## Which pressure gives CoNiRuSi6 (P3m1) the mean nearest-neighbour distance we want?

For CoNiRuSi6 (P3m1), which pressure gives a mean nearest-neighbour distance of 2.3040 Å, within 0.0010 Å? I find out by running PBEsol calculations in the unnamed plane-wave code. Keep in mind that the calculations cover just 0, 1.5, 3 and 4.5 GPa. Values in between were not computed.

At 1.5 GPa, the first result is 2.3081 Å.

With the value too high, I look at what we know: pressure usually brings the atoms closer together. This points me to 3 GPa, and that run gives 2.3018 Å. Neither 1.5 GPa nor 3 GPa gives a result within the tolerance, although they are neighbours and 2.3040 Å lies between their results. There is no setting in between to try. The closest is 3 GPa, at 2.3018 Å, and a straight line between the two results suggests about 2.5 GPa.